The question addressed is at which strain along [0001] under uniaxial stress the volume per atom of ZrTi2Nb2N5 (R3m) reaches 10.497 Å³, within 0.007 Å³. This is answered by r2SCAN calculations in VASP. The runs are limited to -3.6, -2.4, -1.2 and 0 %, and no other settings can be calculated.

A first run was made at 0 %, giving 10.516 Å³. The result so far is too high. Given that stretching a crystal usually gives it more volume, the appropriate next setting is -1.2 %, and the value obtained with it is 10.480 Å³. Neither -1.2 % nor 0 % gives a result within the tolerance, although the target of 10.497 Å³ lies between their results and no setting exists between them. The setting -1.2 % comes closest, with 10.480 Å³. A linear estimate puts the target at about -0.6 %.